### Reaching a wanted band gap in Na2BrCl (P4/mmm): a scan of the thickness of a film with (110) faces

The aim is to find the thickness of a film with (110) faces at which the band gap of Na2BrCl (P4/mmm) reaches 6.618 eV, within 0.001 eV. Calculations with PBE0@PBE in GPAW are used to answer this. Before these calculations, the structures were relaxed with a different method, PBEsol. At settings other than 5.8, 8.7, 11.5 and 14.4 Å, no runs could be done.

At 11.5 Å, the first calculation gives 6.616 eV.

This is too low, and one run does not show which way to go, so a second run is made at 8.7 Å. It gives 6.618 eV.

The difference from the target is within the tolerance, and the search was complete after two runs.